This entry tracks a search over thickness of a film with (100) faces for ZnAlNO (Pca2_1). The target is a surface energy of 1.627 J/m² within 0.002 J/m², and each run uses HSE06 in the unnamed code. Runs can be done at 5.5, 8.2, 11 and 13.7 Å only.

The search starts at 8.2 Å, which gives 1.603 J/m². The value lies below the target. Since one run cannot tell which direction helps, a second is made at 11 Å, with 1.626 J/m². Close enough to 1.627 J/m². Done after two runs.